The pressure is sought at which MgTe (P4_2/mnm) has a band gap of 3.33 eV within 0.01 eV. Each run is an HSE06 calculation in the unnamed code. The crystal structures were relaxed beforehand with r2SCAN. The choice of setting is restricted to 0, 0.5, 1 and 1.5 GPa.

A first run at 0 GPa yields 3.28 eV. The first run sat at one end of the settings and fell short of the target. Only one side is left to search, so 1 GPa comes next, with 3.38 eV. A linear estimate from the last two runs puts the target near 0.50 GPa. The closest setting available is 0.5 GPa, which gives 3.33 eV. The target 3.33 eV is met within the tolerance, which ends the search after three runs.